## Formation energy of HfO2 (P2_1/c) versus share of Hf replaced by Zr: search for a target value

The aim is to find the share of Hf replaced by Zr at which the formation energy of HfO2 (P2_1/c) reaches -3.522 eV/atom, within 0.010 eV/atom. Calculations with MACE-MPA-0 in MACE are used. Only the settings 0, 25, 50, 75 and 100 % are accessible to the calculations.

The first run, at 75 %, gives -3.578 eV/atom. Too low, and the direction is not yet known. A probe at 50 % gives -3.629 eV/atom.

That step led away from the target. Reversing to 100 % gives -3.527 eV/atom. The result is within tolerance, which ends the search after three runs.